# Finding the share of Y replaced by Ga that gives YCuO2 (P6_3/mmc) the wanted mean nearest-neighbour distance

Using r2SCAN in VASP 6.6.1, we look for the share of Y replaced by Ga at which the mean nearest-neighbour distance of YCuO2 (P6_3/mmc) equals 1.8980 Å to within 0.0010 Å. Keep in mind that calculations are available only at 0, 25, 50, 75 and 100 %, so the answer has to be one of these settings.

At 75 %, the first calculation yields 1.8955 Å.

This is too low, and one run does not tell us which way to go. A second run at 100 % gives 1.8896 Å.

Moving away from the target tells us to reverse. A run at 50 % yields 1.8987 Å.

This is within the tolerance, so the search stops here.

The exact target of 1.8980 Å would lie at about 55.5 %, according to an interpolation between the runs.